Goal: a mean nearest-neighbour distance of 2.670 Å ± 0.010 Å for GaAuGeSe4 (I-4), by varying the share of Se replaced by Te. Calculations: MACE-MPA-0, MACE. The available settings are 0, 25, 50, 75 and 100 %, and no others.

The run at 50 % comes out at 2.535 Å. This is too low. To find the direction, a second run at 100 % gives 2.676 Å. This lies within the tolerance. Done after two runs.